## Finding the right pressure for the lattice parameter a of RbI (rock salt)

The question was at which pressure the lattice parameter a of RbI (rock salt) reaches 7.30 Å, to within 0.01 Å. I've tried to answer it with r2SCAN calculations in GPAW. Bear in mind that the only settings available for runs are 0, 0.5, 1 and 1.5 GPa.

To begin with I did a run at 1 GPa and got 7.21 Å.

Because pressure usually shortens the lattice parameters, a value that is too low tells you which side of the range to search. I therefore went to 0.5 GPa and got 7.30 Å. That falls within the tolerance, so no further runs were needed.